Crystals that contain oxygen: screening by shear modulus

The aim is to find which of 13 crystals that contain oxygen has a shear modulus of 16 GPa, within 4 GPa. The shear modulus is calculated for one candidate at a time with PBEsol in the unnamed plane-wave code.

Earlier calculations give the following values of formation energy for the candidates.

```json
[
  {"candidate": "Ba3In2O6", "structure": "I4/mmm", "formation energy (eV/atom)": -2.23},
  {"candidate": "BaBiAsO6", "structure": "P312", "formation energy (eV/atom)": -1.62},
  {"candidate": "Ba2TiNbO6", "structure": "P4/mmm", "formation energy (eV/atom)": -3.11},
  {"candidate": "Mg2GeO4", "structure": "I-42d", "formation energy (eV/atom)": -2.33},
  {"candidate": "YGaCO", "structure": "P6_3mc", "formation energy (eV/atom)": -1.39},
  {"candidate": "LaLu3Zr4O14", "structure": "R-3m", "formation energy (eV/atom)": -3.49},
  {"candidate": "Sc6Al2O", "structure": "Fm-3m", "formation energy (eV/atom)": -0.95},
  {"candidate": "Ba3GaO", "structure": "Pm-3m", "formation energy (eV/atom)": -1.20},
  {"candidate": "LaTaO4", "structure": "P2_1", "formation energy (eV/atom)": -3.21},
  {"candidate": "Ta2O5", "structure": "Pmmn", "formation energy (eV/atom)": -2.88},
  {"candidate": "ScInO3", "structure": "R-3", "formation energy (eV/atom)": -2.60},
  {"candidate": "SnSiO4", "structure": "C222_1", "formation energy (eV/atom)": -2.08},
  {"candidate": "Mg3ZnO4", "structure": "Pmmm", "formation energy (eV/atom)": -2.42}
]
```

Previous results for crystals that contain oxygen show formation energy and shear modulus varying in opposite directions in most cases, those with a higher formation energy having a lower shear modulus. This was used to direct the search.

For the first candidate, Mg2GeO4, the shear modulus comes out as 34 GPa. To lower the result, a candidate with a higher formation energy is selected: SnSiO4 (-2.08 eV/atom), giving 16 GPa. This crystal is therefore the one sought.